Adjusting strain along [010] under uniaxial stress to reach a set density for Hf4SO7 (P1)

Calculations with LDA in VASP 6.6.1 are used to find the strain along [010] under uniaxial stress at which the density of Hf4SO7 (P1) equals 10.37 g/cm³ to within 0.01 g/cm³. The available settings are limited to -2, -1, 0, +1 and +2 %, and no runs are possible in between.

Run 1 at 0 %: 10.33 g/cm³.

The result so far is too low, and stretching a crystal usually lowers its density. On that basis the search continues with −1 %, which returns 10.37 g/cm³.

That meets the target of 10.37 g/cm³ within the set tolerance, so no further runs are needed.